A crystal with a volume per atom of 16.913 Å³ within 0.600 Å³ is sought among 14 crystals that contain magnesium. The calculations, performed one candidate at a time, employ MACE-MPA-0 in MACE.

The candidates and their known mean atomic mass are listed as follows.

```
candidate,mean atomic mass (u)
Mg3N (P6_322),22
Mg2TiSiO6 (Cm),22
MgGeSbAs (P1),73
Mg3Cd5SeS7 (P3m1),59
Mg8SeS7 (P3m1),31
MgZnSi2As4 (I-4),56
MgMn (CsCl type),40
Mg3Zn3Cd2O8 (P3m1),39
MgZnTe2 (P3m1),86
Mg4CdPdAs4 (Pm),62
YbMg2 (P6_3/mmc),74
SrMgTeSe (R3m),80
Sr4MgTi3O10 (I4/mmm),38
Mg3As2 (Ia-3),45
```

For crystals that contain magnesium, prior data suggest that the mean atomic mass and the volume per atom rise together: a higher mean atomic mass mostly coincides with a larger volume per atom. This relation is used to guide the search.

The first candidate is Sr4MgTi3O10, with a calculated volume per atom of 13.429 Å³.

With the result too low, Mg3As2 is selected for its higher mean atomic mass (45 u). Its calculated value is 24.184 Å³.

The linear estimate based on the preceding two results gives a mean atomic mass of roughly 40 u. We therefore calculate MgMn (40 u), the closest remaining candidate, and obtain 16.886 Å³.

Accordingly, this is the crystal in question, and the search ends here.